**Density across crystals of space group Pmc2_1: finding a match to the target**

Among 10 crystals of space group Pmc2_1, I looked for one with a density of 11.77 g/cm³ (within 0.20 g/cm³), calculating the candidates one after another with r2SCAN in VASP 6.6.1. The mean atomic mass is already known for every candidate and is listed below.

```
candidate  mean atomic mass (u)
Ni2SiGe                      55
Pt2WSi3                     110
Rh2SiGe                      77
CdTiO3                       42
MoSnO5                       42
TaPt2Si3                    109
PdRuGe2                      88
HfSiC2                       58
Pd2SiGe                      78
Pt2SiGe                     123
```

In earlier results for crystals of space group Pmc2_1, those with a higher mean atomic mass have mostly had a higher density as well, and this guides the choice here.

1. The first candidate is PdRuGe2, and its density comes out at 9.54 g/cm³.
2. That is too low, so the next candidate should have a mean atomic mass that is higher: Pt2WSi3, with 110 u. It gives 12.34 g/cm³.
3. A linear estimate from the last two results points to a mean atomic mass of roughly 106 u. The nearest remaining crystal is TaPt2Si3 (109 u), and its result is 11.88 g/cm³.

This is the crystal we were looking for, so the search stops here.